The question is which of 10 crystals of space group Cm reaches a band gap of 1.383 eV, within 0.090 eV. I compute the candidates one by one with PBE in GPAW 26.7.0. The calculations start from structures previously relaxed with PBEsol. Below, the candidates are listed with their known mean atomic mass.

| candidate | mean atomic mass (u) |
|---|---|
| In2Cd3GeO8 | 55 |
| ZrTi3O8 | 30 |
| ZrHf5AlGaN2 | 111 |
| Zr5HfN6O3 | 51 |
| B4C | 11 |
| TaSi3Ge2C2 | 54 |
| AlGa2As2P | 58 |
| Al3GaBi2SbP | 90 |
| Mg3Zn6Cd3Se4S8 | 57 |
| CdHg3Te4 | 153 |

Earlier results for crystals of space group Cm show that those with a higher mean atomic mass mostly have a smaller band gap. I used this to choose among the candidates. For Mg3Zn6Cd3Se4S8, the first candidate, I get 1.481 eV. To bring the value down, I pick AlGa2As2P, with a higher mean atomic mass (58 u), and get 1.372 eV. This crystal meets the target of 1.383 eV, which ends the search.